Finding the right biaxial strain in the (001) plane for a chosen in-plane stress in CsKH2F4 (I422)

We want the biaxial strain in the (001) plane at which CsKH2F4 (I422) has an in-plane stress of -0.388 GPa, to within 0.070 GPa, and we find it with r2SCAN calculations in GPAW 26.7.0. Only -1.5, -0.75, +0.75 and +1.5 % are available as settings for the runs.

The first run, at -1.5 %, gives -0.691 GPa.

Physics gives a clear hint here, since more stretching needs more tensile stress. As the value so far is too low, the next step is -0.75 %, which yields -0.341 GPa.

That is within the tolerance, so the search ends here after two runs.

Between the runs, an interpolation puts the exact value of -0.388 GPa at about -0.851 %.